Among 13 crystals that contain nitrogen, one is to be found whose mean nearest-neighbour distance equals 2.24 Å within a tolerance of 0.02 Å. The candidates are calculated one after another, with LDA in CP2K. The following table gives the known mean atomic mass of every candidate.

```
candidate,mean atomic mass (u)
Ga6As4PN (Pm),64
AlN (wurtzite),20
Mg3ZnSi2Ge2N8 (P1),28
Al5BP3N3 (Cm),23
AlIn3N4 (Pc),53
Al2GaPN2 (P3m1),30
Mo2PN (P-6m2),59
Ge2SiN4 (Pm),33
Al2In2BN5 (R3m),36
B4AsN3 (P3m1),20
GaN (P-6m2),42
InSbAsN (P3m1),81
Ca6PbBiN2 (Fm-3m),68
```

Among crystals that contain nitrogen, a higher mean atomic mass has mostly been found to go with a larger mean nearest-neighbour distance. The choice of candidates is guided accordingly. B4AsN3 is calculated first. The result is 1.60 Å. As the result is too low, Ca6PbBiN2 is taken next, its mean atomic mass of 68 u being higher. The calculation gives 2.60 Å. If the last two results are joined by a straight line, the target corresponds to a mean atomic mass of roughly 51 u. Among those not yet calculated, AlIn3N4 (53 u) is nearest, and the result is 2.01 Å. A straight line through the last two results puts the target at a mean atomic mass of about 59 u. Of the remaining candidates, Mo2PN comes nearest (59 u), and it gives 2.25 Å. The search is concluded here, as this crystal gives the required value.